# Searching crystals of space group Immm that contain nitrogen for a target volume per atom

To find a volume per atom of 7.37 Å³ within 0.10 Å³ among 11 crystals of space group Immm that contain nitrogen, the candidates are calculated one by one with PET-MAD-S 1.6 in UPET. The mean atomic mass of each candidate is already known and is listed below.

```
candidate    mean atomic mass (u)
YAl4N5                       26.7
Zr2NbN3                      52.9
TiNb4N5                      49.0
Ti2NbN3                      38.4
Nb3CN2                       53.1
Zr3HfC3N                     62.8
Ti2NbCN2                     38.1
Al2BN3                       17.8
Zr3Hf2Si2N3                  72.9
Hf2NbCN2                     81.7
Zr2NbCN2                     52.6
```

Earlier results for crystals of space group Immm that contain nitrogen show that those with a higher mean atomic mass mostly have a larger volume per atom. This guides the choice of candidates.

Starting with Zr3Hf2Si2N3, the volume per atom is found to be 14.93 Å³. Too high a value calls for a lower mean atomic mass, so Al2BN3 (17.8 u) follows. It gives 7.39 Å³. With this result the search for a crystal matching 7.37 Å³ is complete.